Finding the share of S replaced by Te that gives WMoSeS3 (single layer) a chosen lattice parameter a

For WMoSeS3 (single layer), we look for the share of S replaced by Te at which the lattice parameter a comes to 3.291 Å, within 0.010 Å. Each run is a calculation with CHGNet 0.3.0 in the chgnet package. Calculations are available only at the following settings: 0, 33.3, 66.7 and 100 %.

The first run, at 100 %, gives 3.516 Å. Since the first run already sat at one end of the range of settings and its value was too high, the remaining candidates all lie on one side of it. Of these, 66.7 % comes next, and it gives 3.404 Å.

A linear estimate from the last two runs puts the target at about 33 %. The nearest setting we can use is 33.3 %, and it gives 3.297 Å. That is close enough to 3.291 Å, and the search stops after three runs.